Among 9 crystals that contain indium, which one has a minimum direct gap close to 4.6 eV? We accept anything within 0.1 eV. Each run is an HSE06 calculation in VASP. The atoms were not relaxed in these runs. That step had been done before, with PBEsol.

Before any run, we have the mean atomic mass of each candidate. It is listed below.

```
candidate	structure	mean atomic mass (u)
Al3InN4	Pm-3m	31.5
Al2GaInO6	P-3m1	33.5
GaInAsP	Pmm2	72.6
Al2InP3	P3m1	43.6
GaInN2	C2/m	53.1
YInN2	Pm	57.9
Sc6AlInN8	P-42m	32.7
In3BiO6	R3	64.9
YSc2InN4	Pmm2	43.7
```

Earlier results for crystals that contain indium show a trend. Those with a higher mean atomic mass mostly have a smaller minimum direct gap. We use this to guide the choice.

We calculate In3BiO6 first and get 3.5 eV.

That is too low. So we want a crystal whose mean atomic mass is lower. We take GaInN2, with a mean atomic mass of 53.1 u. It gives 1.7 eV.

With GaInN2, we got further from the target. The rule of thumb did not hold here. The mean atomic mass clearly is not the whole story. We fell short. So we pick Al3InN4, which has a lower mean atomic mass of 31.5 u. The result is 4.5 eV.

This meets 4.6 eV within the tolerance. So the search has found its crystal.